## The density of Y3Cu2 (P6_3/m) as a function of biaxial strain in the (11-20) plane

Using PBEsol in VASP 6.6.1, we looked for the biaxial strain in the (11-20) plane at which the density of Y3Cu2 (P6_3/m) comes to 5.54 g/cm³, allowing a deviation of 0.01 g/cm³. Calculations are available only at 0, +1, +2 and +3 %, so the answer is limited to these settings.

Starting at 0 %, we obtain 5.66 g/cm³. It is known that stretching a crystal usually lowers its density. As the value so far is too high, the search turned to +1 %, where the result was 5.63 g/cm³. Since the value moved toward the target without reaching it, we went on to +2 %, which yields 5.59 g/cm³. A straight line through the last two runs reaches the target at about +3.2 %. The nearest available setting is +3 %, which gives 5.54 g/cm³. The result falls within the tolerance, so no further runs are needed. In total the search took four runs.